This section searches 13 crystals that contain indium for one with a band gap of 2.621 eV to within 0.060 eV, calculating the band gap of each candidate in turn with PBE0 in PySCF. Lattice parameters and atomic positions come from an earlier relaxation with PBEsol. Candidates and their known mean atomic mass:

```
candidate            mean atomic mass (u)
In3CuP2Te2 (P-4m2)                  90.64
In3As2P (P3m1)                      87.55
GaInP2 (P3m1)                       61.62
Al2GaInP4 (P3m1)                    45.30
AlInAsP (Pmm2)                      61.92
AlIn3Sb4 (Pmm2)                    107.31
AlIn2P3 (P3m1)                      58.26
AlIn2Sb3 (P3m1)                    103.65
Al3InSb2As2 (P-4m2)                 73.64
AlIn2As3 (P3m1)                     80.23
ScGaInN3 (P3m1)                     45.25
LiInS2 (P3m1)                       46.47
In4AsN3 (P3m1)                      72.03
```

In earlier results for crystals that contain indium, mean atomic mass and band gap mostly move in opposite directions, with a higher mean atomic mass corresponding to a smaller band gap. Candidates are chosen accordingly.

The search begins with In4AsN3, for which the calculated band gap is 0.000 eV. Too low. Moving to a lower mean atomic mass, ScGaInN3 (45.25 u) is calculated next and gives 3.476 eV. By a linear estimate, the target corresponds to a mean atomic mass of roughly 51.84 u. Of those left, LiInS2, at 46.47 u, is the closest and yields 2.298 eV. The result is too low. Al2GaInP4, with a lower mean atomic mass of 45.30 u, follows and gives 2.628 eV. This is within the tolerance of the target, so this crystal is the one sought.